Search over biaxial strain in its plane for a target minimum direct gap of SnSe (single layer)

At which biaxial strain in its plane does the minimum direct gap of SnSe (single layer) reach 0.85 eV, within 0.01 eV? Calculations with PBE in FLEUR are used to find it. Before these calculations, all structures were relaxed with PBEsol. The choice of setting is restricted to -2, -1, 0, +1 and +2 %.

Run 1, at −1 %: 0.73 eV. Too low. To find the direction, a second run follows at −2 %, giving 0.71 eV. That moved away from the target. The next run is on the other side, at 0 %, and gives 0.78 eV. From the last two runs, a linear estimate gives roughly +2.0 %. The closest setting that can be used is +2 %. It yields 0.96 eV. A straight line through the last two runs reaches the target at about +0.8 %. The nearest available setting is +1 %, which gives 0.85 eV. That meets the target of 0.85 eV. Search complete.